At which biaxial strain in the (001) plane does the band gap of Ge2SiN4 (Cc) reach 2.08 eV, within 0.04 eV? PBEsol calculations in VASP are used to find out. The accessible settings are limited to -2.4, -1.2, 0, +1.2 and +2.4 %.

The first run, at +1.2 %, gives 2.34 eV. With the value too high and only one point so far, the next calculation is placed at -1.2 %, which yields 2.76 eV.

A straight line through the last two results puts the target near +2.7 %. We run the nearest available setting, +2.4 %, and get 2.07 eV. The run at +2.4 % gives 2.07 eV, which is close enough to 2.08 eV. In total, three runs were needed.